We search for the pressure that brings the Fermi velocity of HfRh3 (Cu3Au type) to 4.635 ×10⁵ m/s. The tolerance is 0.020 ×10⁵ m/s. All runs use PBE in GPAW. Structure relaxation was done separately, with PBEsol. We can run at 0, 5, 10, 15 and 20 GPa. No other settings are possible.

First run: at 20 GPa, the value is 4.847 ×10⁵ m/s. The first run sat at the edge of the available settings. Its value came out too high. All remaining candidates lie on one side, and 15 GPa is next. It yields 4.746 ×10⁵ m/s. A linear estimate from the last two runs points to about 9.5 GPa. We run at 10 GPa, the closest setting available. The result is 4.641 ×10⁵ m/s. The tolerance is met, so the search ends. It took three runs in total.